Screening crystals of space group Cmcm for a given entropy at 298 K

Question: which of 14 crystals of space group Cmcm has an entropy at 298 K of 14.3 J/(K·mol of atoms), within 1.0 J/(K·mol of atoms)? The entropy at 298 K is calculated with PBEsol in VASP, one candidate at a time.

The table below gives the mean nearest-neighbour distance of every candidate. These values come from earlier calculations.

```
candidate,mean nearest-neighbour distance (Å)
NbSi,2.49
InBr,2.99
TiSi,2.46
K2AuP,2.83
YGe,2.79
VAlO4,1.74
VGaO4,1.75
K2CuP,2.76
SrPd,2.94
Ge,2.45
K2AgP,2.87
SrSi,2.85
HfAl,2.74
SrPb,3.26
```

Trend for crystals of space group Cmcm: larger mean nearest-neighbour distance, mostly higher entropy at 298 K. Used to guide the search.

First candidate: NbSi, with 24.5 J/(K·mol of atoms). Too high, so the search moves to a smaller mean nearest-neighbour distance. Ge has 2.45 Å and gives 33.7 J/(K·mol of atoms). For Ge, the value moved the wrong way. The mean nearest-neighbour distance is not the only factor. The search goes on. Since the value is too high, a crystal with a smaller mean nearest-neighbour distance is chosen next. This is VGaO4, with 1.75 Å, and it gives 17.2 J/(K·mol of atoms). The result is above the target. VAlO4 has a smaller mean nearest-neighbour distance (1.74 Å) and is tried next. It gives 14.2 J/(K·mol of atoms). This is the crystal searched for. The search ends.